We search 17 crystals that contain nitrogen for a minimum direct gap of 2.2 eV, within 0.2 eV, calculating one candidate at a time with WC in GPAW 26.7.0. All structures were taken after a relaxation with PBEsol.

Below, the mean atomic mass is listed for each candidate. These values are already known.

\begin{tabular}{lrr}
\hline
candidate & structure & mean atomic mass (u) \\
\hline
Y4InN5 & Immm & 54.05 \\
Li3TlH8N4 & I-4 & 18.08 \\
HfSi3Ge2N8 & C2 & 37.15 \\
GaInN2 & P3m1 & 53.14 \\
Sc2AlN3 & Immm & 26.49 \\
MgGe2SnN4 & Cm & 43.04 \\
Al2GaP2N & I-4m2 & 33.27 \\
NaN3 & R-3m & 16.25 \\
InAlN2 & I-42d & 42.45 \\
YAlN2 & C2/m & 35.98 \\
Sn3N4 & P31c & 58.88 \\
GaAlN2 & C2/m & 31.18 \\
Si3N4 & P6\_3/m & 20.04 \\
Ge3N4 & Fd-3m & 39.13 \\
AlGa2N3 & I-4m2 & 34.74 \\
YScAl2N4 & C2/m & 30.48 \\
LiNO3 & R-3c & 13.79 \\
\hline
\end{tabular}

For crystals that contain nitrogen, previous calculations show a trend: as the mean atomic mass rises, the minimum direct gap mostly falls. A higher mean atomic mass therefore suggests a smaller minimum direct gap.

We begin with Y4InN5. Its minimum direct gap comes out as 0.8 eV. Since the value falls short of the target, HfSi3Ge2N8 follows, with a lower mean atomic mass of 37.15 u. It yields 1.9 eV. Based on a straight line through the last two values, the target lies at a mean atomic mass of approximately 32.54 u. The closest candidate not yet calculated is Al2GaP2N, at 33.27 u, and its result is 0.4 eV. Against the rule of thumb, Al2GaP2N lies further from the target. Other factors than the mean atomic mass play a part, and we go on. Since the value falls short of the target, LiNO3 follows, with a lower mean atomic mass of 13.79 u. It yields 3.4 eV. A straight line through the last two results puts the target at a mean atomic mass of about 21.58 u. Of the remaining candidates, Si3N4 comes nearest, with 20.04 u, and it gives 4.4 eV. The result for Si3N4 moved away from the target, against the rule of thumb. So the mean atomic mass is not all that counts, and the search continues. To lower the result, we choose GaAlN2, whose mean atomic mass of 31.18 u is higher. The calculation gives 2.4 eV. Its value matches the target of 2.2 eV within the tolerance, so this is the crystal the search looked for.